Which of the 9 crystals that contain niobium reaches a Young's modulus of 340 GPa, within 10 GPa? To answer this, PET-MAD-S 1.6 calculations in UPET are run for one candidate at a time.

The table below lists the volume per atom for each candidate, taken from earlier calculations.

| candidate | structure | volume per atom (Å³) |
|---|---|---|
| Ta3NbC4 | Cmmm | 11.1 |
| NbZn2 | cubic Laves | 14.8 |
| Ta2Nb2AsP3 | Cm | 16.3 |
| TiTa2NbC4 | C2/m | 10.9 |
| SrTaNb2C6 | Cm | 12.5 |
| Ti3Nb3Ga2 | Pmm2 | 16.6 |
| Nb3GeSnC3 | Pm | 16.9 |
| TiTa2NbC4 | R3m | 10.9 |
| NaNbSeS | P-6m2 | 19.1 |

The choice draws on earlier results for crystals that contain niobium: those with a larger volume per atom mostly show a lower Young's modulus.

1. First in line is Nb3GeSnC3, whose Young's modulus is 81 GPa.
2. With the result too low, TiTa2NbC4 (R3m) is chosen for its smaller volume per atom of 10.9 Å³. It yields 386 GPa.
3. Linear estimation from the last two results suggests a volume per atom of about 11.8 Å³. With 12.5 Å³, SrTaNb2C6 is the nearest candidate left. It yields 116 GPa.
4. The last two results, joined by a straight line, point to a volume per atom near 11.2 Å³. Next is Ta3NbC4, whose volume per atom of 11.1 Å³ is closest, and it gives 345 GPa.

Here the search stops, since this crystal meets the target within the tolerance.